Calculations with MACE-MPA-0 in MACE are used to determine the biaxial strain in the (001) plane at which the strain normal to the plane of BaSrTi2O6 (I4mm) equals -1.69 %, within 0.40 %. Only a limited set of settings is available for the calculations, namely -2.4, -1.2, +1.2 and +2.4 %.

A first run is made at +2.4 %, and a value of -2.63 % is obtained. The next setting is fixed by the observation that a crystal that is stretched in a plane usually gets thinner across it. As the present value is too low, the run is made at +1.2 %. It gives -1.44 %. Since this lies within the tolerance, no further run is needed.